### Finding a crystal with a given density among crystals of two elements

The aim is to identify, among 13 crystals of two elements, one with a density of 11.942 g/cm³ (within 0.400 g/cm³), calculating candidates one after another with PBE in VASP.

Each candidate's mean atomic mass, known before the search, is shown below.

| candidate | mean atomic mass (u) |
|---|---|
| Co2B (I4/mcm) | 42.89 |
| TaRh3 (Cu3Au type) | 122.42 |
| Cu5Pt (Pmmm) | 85.47 |
| Ba3C (P6_3/mcm) | 106.00 |
| TiAs (P6_3/mmc) | 61.39 |
| Pd2Rh (C2/m) | 105.25 |
| Cu3N (P6_322) | 51.16 |
| SiO2 (rutile) | 20.03 |
| RuSi (CsCl type) | 64.58 |
| Be12Ni (I4/mmm) | 12.83 |
| Fe2Ni (P-3m1) | 56.79 |
| Cr2Mo (cubic Laves) | 66.65 |
| BaPt5 (P6/mmm) | 185.46 |

For crystals of two elements, earlier results indicate that the density is mostly higher where the mean atomic mass is higher. This relation was used to choose candidates.

First in line is Be12Ni, yielding 2.594 g/cm³. Below target. Next is TaRh3, chosen for its higher mean atomic mass (122.42 u), with the result 13.793 g/cm³. The linear estimate based on the last two results is a mean atomic mass of about 104.31 u. Of the candidates not yet calculated, Pd2Rh (105.25 u) lies nearest and yields 11.756 g/cm³. Hence this crystal is the one being looked for, and no further candidates need to be examined.